For Li2TaNbO6 (R-3), what strain along [1-100] under uniaxial stress gives a density of 5.800 g/cm³ within 0.005 g/cm³? Calculations with PBE, done in VASP, will tell us. Only a fixed set of settings is available for the runs, namely 0, +0.8, +1.6 and +2.4 %.

Our first calculation is at 0 %. The result is 5.870 g/cm³. The result so far is too high. Since stretching a crystal usually lowers its density, the next setting should lie on the side that corrects this, so we ran +0.8 %, which gave 5.843 g/cm³. A linear estimate from the last two runs puts the target at roughly +2.07 %. The nearest setting available is +2.4 %, and the run there yields 5.790 g/cm³. At +0.8 % we were on one side of the target and at +2.4 % on the other. The next run, at +1.6 %, sits between the two and gives 5.817 g/cm³. The search ends without a setting that meets the target. The target of 5.800 g/cm³ lies between the results for +1.6 % and +2.4 %, which are neighbouring settings, but neither result is within the tolerance. The closer of the two is +2.4 %, with 5.790 g/cm³. A straight line between the two results reaches the target at about +2.10 %.